### Looking through crystals of space group I4/mmm that contain nitrogen for the right band gap

This example shows how to search 8 crystals of space group I4/mmm that contain nitrogen for a band gap of 1.23 eV, to within 0.05 eV, by calculating the band gap of one candidate at a time with AM05 in SIESTA. Earlier calculations provide the following values of the mean nearest-neighbour distance for the candidates.

| candidate | mean nearest-neighbour distance (Å) |
|---|---|
| YSc4N5 | 2.21 |
| YSc2InN4 | 2.31 |
| Li2GeN2 | 1.87 |
| Zr2Nb2N3 | 2.17 |
| Li2CN2 | 1.59 |
| Li2SiN2 | 1.81 |
| Hf3C2N | 2.28 |
| YSc2N3 | 2.21 |

For crystals of space group I4/mmm that contain nitrogen, earlier results suggest that the band gap is mostly smaller where the mean nearest-neighbour distance is larger. This is our guide in choosing the next candidate.

We start with YSc2InN4, whose band gap comes out as 0.57 eV. That falls short of the target, so we choose a candidate with a smaller mean nearest-neighbour distance, namely Zr2Nb2N3 at 2.17 Å. The calculation gives 0.00 eV. With Zr2Nb2N3, we have moved away from the target despite the rule of thumb. The mean nearest-neighbour distance alone does not decide the result, and we carry on searching. We are below the target, so we go to Li2GeN2, whose mean nearest-neighbour distance is smaller at 1.87 Å. This gives 1.24 eV. This is close enough, so this crystal is our answer after three runs.